The target is a minimum direct gap of 0.878 eV ± 0.010 eV for Cs2SnPbBr6 (P4/mmm). The biaxial strain in the (110) plane is varied, and each setting is evaluated with PBE in VASP 6.6.1. Only the settings -2.4, -1.2, 0, +1.2 and +2.4 % can be used for the runs.

The first setting tested was 0 %, giving 1.096 eV. A value above the target was obtained, and one run alone gives no direction, so +2.4 % was tried next, with the result 1.139 eV. The change went the wrong way, so −2.4 % was calculated next, on the other side, giving 0.876 eV. This is within the tolerance of the target, and the search was ended after three runs. An exact value of 0.878 eV would be expected at approximately −2.38 %, by interpolation between the runs.

The runs are summarised below in chronological order.

```
strain (%)  minimum direct gap (eV)
0                             1.096
2.4                           1.139
−2.4                          0.876
```